# Finding a target minimum direct gap among crystals that contain zinc

The task: among 9 crystals that contain zinc, find one with a minimum direct gap of 5.75 eV, within 0.10 eV. Each candidate is calculated in turn with PBE0+SOC in the unnamed code. Earlier calculations give the mean nearest-neighbour distance of each candidate. The table lists them.

```
candidate   structure  mean nearest-neighbour distance (Å)
ZrTiZn2O6          R3                                1.956
Mg2Zn3SeS4      I-4m2                                2.397
TiZn2PbO6          R3                                1.960
Zn3Be2SeS4      I-4m2                                2.251
Zn3Cd2SeS4      I-4m2                                2.426
HfTiZn2O6          R3                                1.956
Zn3Hg2SeS4      I-4m2                                2.428
TiZn2SnO6          R3                                1.951
TiZn2GeO6          R3                                1.892
```

Earlier results for crystals that contain zinc show a trend. Those with a larger mean nearest-neighbour distance mostly have a smaller minimum direct gap. This guides the choice.

1. For Zn3Cd2SeS4, the first candidate, the calculation gives 2.86 eV.
2. That is too low. So a crystal with a smaller mean nearest-neighbour distance comes next: ZrTiZn2O6, whose mean nearest-neighbour distance is 1.956 Å. It gives 5.79 eV.

This is within the tolerance. It is the crystal we were looking for.